# LiFeP2O7 (P2_1): finding the right biaxial strain in the (001) plane for a target density

At which biaxial strain in the (001) plane does the density of LiFeP2O7 (P2_1) come to 3.048 g/cm³, give or take 0.010 g/cm³? We answer this with PBEsol runs in VASP. The available settings are limited to -3, -1.5, 0, +1.5 and +3 %, and the answer must be sought among these.

First run at +3 %: 2.897 g/cm³. With the value too low and knowing that stretching a crystal usually lowers its density, we step over to 0 %. That run gives 3.018 g/cm³. Still not there, though the direction is right. At -1.5 % we get 3.085 g/cm³. This search ends without a match. The target, 3.048 g/cm³, lies between the results of the neighbouring settings -1.5 % and 0 %, and neither is close enough. 0 % comes nearest, giving 3.018 g/cm³. A linear estimate puts 3.048 g/cm³ at roughly -0.7 %.